For CaTi2PbO6 (P4/mmm), we look for the pressure at which the lattice parameter a comes to 3.905 Å, allowing a deviation of 0.002 Å. Each run uses PET-OMat-S in UPET. Calculations are available only at the following settings: 0, 1.5, 3 and 4.5 GPa.

To start, we try 0 GPa, which gives 3.927 Å. Physics tells us that pressure usually shortens the lattice parameters. With the current value too high, the search moves to 1.5 GPa, which gives 3.916 Å.

The linear estimate from the last two runs is about 3.0 GPa. Taking the nearest setting, 3 GPa, we find 3.906 Å. With this result inside the tolerance, the search ends after three runs.

For reference, all runs from this exercise are collected here in the order they were carried out.

```
pressure (GPa)  a (Å)
0               3.927
1.5             3.916
3               3.906
```